Searching crystals that contain silicon for a wanted volume per atom

Among 14 crystals that contain silicon, we look for one that reaches a volume per atom of 30.706 Å³, within 0.600 Å³, calculating each candidate with MS2 in VASP. For every candidate, we already know the mean atomic mass, listed here:

```
candidate   structure  mean atomic mass (u)
FeSi            P2_13                    42
TaSiC2           Pmm2                    58
NbWSiGe          Pmm2                    94
SiSn3           P-4m2                    96
Ti2NbMoSi4       Pmm2                    50
ZrTaSiGe         Pmm2                    93
SiGe2Pb         P-4m2                    95
Si3Ge          Pmc2_1                    39
Hf2SiSnO8          P2                    53
YSi2           P6/mmm                    48
Si4GeSn2C5         Pm                    40
Ti2TaPtSi4       Pmmm                    73
SiGe5Sn2         P3m1                    79
MnSi        CsCl type                    42
```

Earlier results for crystals that contain silicon show that those with a higher mean atomic mass mostly have a larger volume per atom, and this guides the choice of the next candidate.

1. A first calculation for TaSiC2 yields 11.418 Å³.
2. Since the value is too low, we choose SiSn3, with a higher mean atomic mass of 96 u. The calculation gives 30.759 Å³.

With this result, the search has found the crystal it needs.